Crystals that contain lithium screened by band gap

Our candidates are 12 crystals that contain lithium. The goal is a band gap of 1.39 eV, within 0.20 eV. Each calculation uses PBEsol in VASP 6.6.1 and covers one crystal. We already know the formation energy of each candidate from earlier calculations:

```
candidate      structure  formation energy (eV/atom)
Li2LuBiS4           C2/m                      -1.319
Li4Zn4SbP3         P-43m                      -0.463
Li2ICl              P3m1                      -1.583
LiSbS2            P4/mmm                      -0.680
Li2AgF6             Cmmm                      -1.748
Cs2LiLuCl6         Fm-3m                      -2.175
RbNaLi2O2         Pmn2_1                      -1.435
LiSnBi      half-Heusler                      -0.089
BaLi4La            F-43m                       0.118
Li2CdSnPb2           R3m                      -0.158
LiCuBrCl            P3m1                      -1.033
KLiH2Se2           P-4m2                      -0.524
```

Earlier results for crystals that contain lithium link the two properties the opposite way: a higher formation energy mostly comes with a smaller band gap. This holds for crystals that contain lithium, and we use it to guide the choice. The first candidate is Li4Zn4SbP3. Its band gap comes out as 0.35 eV. Too low. The next candidate should have a lower formation energy. We choose LiCuBrCl, whose formation energy is -1.033 eV/atom, and get 1.27 eV. The search is over after two runs: this crystal is the one we were looking for.